The aim is the share of Sc replaced by Al at which ScN (rock salt) has a Young's modulus of 452 GPa (tolerance 7 GPa). Runs were done with PET-OMAD-S+D3(BJ) in UPET 0.3.1. There are no runs outside 0, 25, 50, 75 and 100 %, so intermediate settings cannot be checked.

The initial calculation at 0 % gives 409 GPa. Result of the first run is too low, and it was taken at the outermost setting. The search therefore continues on the only side left, with 25 %, giving 417 GPa. Not far enough yet, so further along at 50 %. Result: 450 GPa. That is within the tolerance of the target, so the search stops here after three runs.